**Selecting by band gap from a set of crystals of space group C2**

Problem: among 12 crystals of space group C2, find one with a band gap within 0.05 eV of 0.66 eV. Method: LDA, in CP2K, calculating one candidate after another. The atomic positions and cell shapes come from an earlier relaxation with PBEsol.

We already know the mean atomic mass of all candidates:

```
candidate,mean atomic mass (u)
GaIn3Te2Se2,103.42
Al2Ga4SbAs4P,65.44
YSc2Ga3N6,39.34
Ni3Sb2PBr,75.78
Cd2Si2Sb3P,84.66
YSc2B3N6,24.61
TiVSi2Ge2,50.04
Ga3In2N5,50.88
SiSn3O8,42.68
YSc2AlN4,32.73
Cd2Sn2Sb3P,107.31
Cd2Ge2Sb3P,95.79
```

We can be guided by a trend seen before in crystals of space group C2: those with a higher mean atomic mass mostly have a smaller band gap. Our first choice is Cd2Ge2Sb3P, which gives 0.00 eV. The value falls short, which points to a crystal with a lower mean atomic mass. For Ni3Sb2PBr (mean atomic mass 75.78 u) the calculation yields 0.00 eV. This is too low, so we turn to a crystal with a lower mean atomic mass: SiSn3O8, with 42.68 u. It gives 1.03 eV. Drawing a straight line through the last two points, we expect the target near a mean atomic mass of 54.57 u. The closest remaining candidate is Ga3In2N5, at 50.88 u, which yields 0.68 eV. This crystal meets the requirement, and we stop here after four runs.